Using WC in FLEUR, I searched 10 crystals that contain gallium for a minimum direct gap of 0.37 eV, within 0.05 eV, one calculation at a time. All structures were first relaxed with r2SCAN, and the calculations start from those.

The mean atomic mass is already known for all candidates, as listed here:

\begin{tabular}{lrr}
\hline
candidate & structure & mean atomic mass (u) \\
\hline
GaN & NiAs type & 41.87 \\
GaAs & wurtzite & 72.32 \\
GaAgSe2 & I-42d & 83.88 \\
YGaN2 & R-3m & 46.66 \\
GaInN2 & R-3m & 53.14 \\
GaAlP2 & P3m1 & 39.66 \\
GaN & zinc blende & 41.87 \\
GaIn3P4 & Cm & 67.26 \\
Ga2AsP & P-4m2 & 61.34 \\
Ga4As3P & Amm2 & 66.83 \\
\hline
\end{tabular}

In earlier results for crystals that contain gallium, a higher mean atomic mass is mostly paired with a smaller minimum direct gap. I used that pattern to decide which candidate to try.

First up is GaIn3P4, with a minimum direct gap of 0.51 eV.

The result is above the target, so I picked GaAs, whose mean atomic mass is higher at 72.32 u. It gives 0.35 eV.

With this, the search is over: this crystal is the one I was after.